Identification of a crystal with the required maximum atomic spin moment among films that contain platinum

The search covers 9 films that contain platinum, with a target maximum atomic spin moment of 2.95 μB and a tolerance of 0.09 μB. Calculations are made with WC in SIESTA, one candidate at a time. Structures relaxed beforehand with PBEsol were used. For each candidate, the density of states near the Fermi level from previous calculations is shown in the table below.

```
candidate       crystal structure    film  DOS within 0.2 eV of the Fermi level (states/eV per atom)
Fe2NiPt(110)                 Pmmm   6.4 Å                                                      0.866
Fe2Ni3Pt(110)              P4/mmm   5.4 Å                                                      1.214
NiPt(110)                  P4/mmm   3.8 Å                                                      1.552
FePt(110)                  P4/mmm   7.6 Å                                                      1.064
Fe3Pt(111)             Cu3Au type  10.6 Å                                                      1.161
CrPtTe2(11-20)              P-3m1   4.2 Å                                                      0.494
Fe2CoPt(001)                 Cmcm   6.1 Å                                                      0.805
Fe2PdPt(110)                 Pmmm   4.3 Å                                                      0.836
NiPt2(0001)             CdI2 type  19.4 Å                                                      1.497
```

For films that contain platinum, earlier calculations indicate that the maximum atomic spin moment is mostly smaller where the density of states near the Fermi level is higher. Candidates are selected with this in mind.

1. Fe2PdPt(110) is calculated first, giving 3.07 μB.
2. The result is too high. Fe2NiPt(110), whose density of states near the Fermi level is higher at 0.866 states/eV per atom, follows and gives 2.99 μB.

This matches 2.95 μB within the tolerance, so the search is concluded with this crystal.